This search looks for the strain along [110] under uniaxial stress at which the minimum direct gap of Ge3N4 (Fd-3m) comes to 1.76 eV, within 0.01 eV, using PBE in GPAW. Our setup supports runs at -1, 0, +1 and +2 % only.

We start at 0 % and obtain 1.87 eV. This is too high, and one run does not show which way to move, so the second run goes to +2 %. It gives 1.62 eV. A linear estimate from the last two runs puts the target near +0.9 %. We run at +1 %, the closest available setting, and obtain 1.76 eV. This lies within the tolerance of the target, so the search ends here.